Value of the share of Hf replaced by Zr for a chosen lattice parameter c in Hf4CN3 (C2/m)

Which share of Hf replaced by Zr gives Hf4CN3 (C2/m) a lattice parameter c of 5.5378 Å, within 0.0010 Å? Runs with PBEsol in VASP 6.6.1 settle the question. Calculations are available only at the following settings: 0, 6.25, 12.5 and 25 %.

A first run is made at 12.5 %. It gives 5.5465 Å. A second run is needed to find the direction, since the value is too high. At 0 % it gives 5.5375 Å. The target of 5.5378 Å is thus met within the tolerance, and the search stops here.